At which biaxial strain in the (0001) plane does the strain normal to the plane of LiNbO3 (R-3c) reach −1.27 %, within 0.20 %? This is answered here by calculations with rev-vdW-DF2 in CP2K. The runs were limited to -3, -1.5, +1.5 and +3 %, and any answer has to be chosen from among these settings.

At −3 %, the starting point, the result is 2.31 %.

The value so far is too high. Since a crystal that is stretched in a plane usually gets thinner across it, the next setting to try is +1.5 %, which gives −1.15 %.

Since this lies within the tolerance, the search is finished.